Which of the crystals of space group P4mm has the wanted mean nearest-neighbour distance

There are 11 crystals of space group P4mm to choose from. We want one whose mean nearest-neighbour distance is 2.18 Å, within 0.02 Å, and we calculate one candidate at a time with PET-OMAD-S in UPET 0.3.1.

The table below gives the mean atomic mass of each candidate, which is known in advance.

```
candidate    mean atomic mass (u)
TaNb3CN3                    64.21
CdCu                        87.98
Hf2TiMoN4                   69.60
Al2NiCuRu2                  63.06
Ge2Sn2SeS                   82.29
CsRbAgBiBr6                101.47
K3Nb2BiO9                   43.74
Ga3Cu3Sn2                   79.65
AlAg2Ir2As                 117.01
CuPt                       129.31
WMoSi3Ge                    72.78
```

In earlier results for crystals of space group P4mm, crystals with a higher mean atomic mass mostly show a larger mean nearest-neighbour distance. The choice of candidate follows this trend.

1. The first candidate is Ge2Sn2SeS, which gives 2.75 Å.
2. That is too high, so next we pick a crystal with a lower mean atomic mass: K3Nb2BiO9, at 43.74 u. It gives 2.17 Å.

This is within the tolerance of the target, so this crystal is the one we were looking for.